**Maximum zone-centre phonon frequency without LO shift of SiGe (Pmm2) as a function of biaxial strain in the (001) plane**

Goal: find the biaxial strain in the (001) plane at which the maximum zone-centre phonon frequency without LO shift of SiGe (Pmm2) reaches 397 cm⁻¹, within 1 cm⁻¹. Calculations with GFN1-xTB in tblite 0.8.0. We can compute at 0, +0.8, +1.6 and +2.4 %, and at no setting in between.

At 0 % the result is 403 cm⁻¹.

Too high on the first run, which already used an extreme setting. The search can only continue on the opposite side. +0.8 % gives 397 cm⁻¹. Close enough to the target of 397 cm⁻¹. Search finished.